This entry tracks a search over pressure for TaAsF8 (Cmmm). The target is a lattice parameter b of 7.0838 Å within 0.0200 Å, and each run uses PET-OMat-S+D3(BJ) in UPET. Of all possible settings, only 0, 0.5, 1, 1.5 and 2 GPa can be used in a run.

First run at 0 GPa: 7.4640 Å. Result too high at this point. It is known that pressure usually shortens the lattice parameters. Following that, 0.5 GPa was tried and gave 7.1660 Å. Right direction, too short a step. Moving on to 1 GPa gives 7.0943 Å. That is within tolerance, so the search stops here.